Sought is the pressure that brings the change in volume per atom of InCuSnO4 (Pmc2_1) to -2.0 %, to within 0.2 %, as calculated with PBEsol in VASP. Results can be obtained for 2.5, 5, 7.5 and 10 GPa, and for no other settings.

The first run, at 7.5 GPa, gives -5.2 %. That is too low, and one run alone does not show which way to go, so a second run is made at 2.5 GPa. It gives -1.9 %. This is within the tolerance, so the search ends here. By interpolation, the setting for exactly -2.0 % is about 2.65 GPa.